Here we look for a crystal among 12 crystals that contain nitrogen with a mean nearest-neighbour distance of 2.2762 Å, within 0.0200 Å, calculating the mean nearest-neighbour distance with PET-OMat-S in UPET 0.3.1 candidate by candidate.

The mean atomic mass of each candidate is already known and listed below.

```
candidate	structure	mean atomic mass (u)
MgZn3Ge2Sn2N8	P1	44.7
TaMoN	P4/nmm	97.0
ZrMo2CN2	P3m1	53.9
Mn3ZnN	Pm-3m	48.8
Hf3Nb3CN5	P4mm	74.7
VN	P6_3/mmc	32.5
TaNb3As2N2	Cm	79.7
Al3PN2	Imm2	23.3
YInBN3	I4mm	42.8
ZrTi2WN4	P2/m	53.4
AlB4P4N	R3m	20.8
Ti4NbN5	Immm	35.4
```

Among crystals that contain nitrogen, a higher mean atomic mass has mostly gone with a larger mean nearest-neighbour distance in earlier results. That is a useful guide for picking the next candidate.

First up is Mn3ZnN, with a result of 2.0566 Å.

Too low. Moving to a higher mean atomic mass, the next choice is Hf3Nb3CN5 (74.7 u), which yields 2.2077 Å.

Drawing a straight line through the two latest results, the target should lie near a mean atomic mass of 86.4 u. The closest remaining candidate is TaNb3As2N2 (79.7 u), which yields 2.3634 Å.

After three runs, the search ends without a match. The results so far and the rule that guided the search point to a mean atomic mass between 74.7 u and 79.7 u, but none of the untried candidates falls in that range. The closest result was that of Hf3Nb3CN5, at 2.2077 Å.